The search determines the biaxial strain in the (0001) plane at which the density of Mg4Zn4Se3S5 (R3m) reaches 3.56 g/cm³ to within 0.01 g/cm³, using PBEsol calculations in SIESTA 5.4.2. The computed data cover only the settings -3, -2, -1 and 0 %.

Initially, at 0 %, the value is 3.47 g/cm³. With the current value too low, the search moves to -1 %, because stretching a crystal usually lowers its density. This setting gives 3.51 g/cm³. A straight line through the last two runs reaches the target at about -2.3 %, and the nearest available setting, -2 %, gives 3.56 g/cm³. The result matches the target of 3.56 g/cm³ within the tolerance, so the search ends after three runs.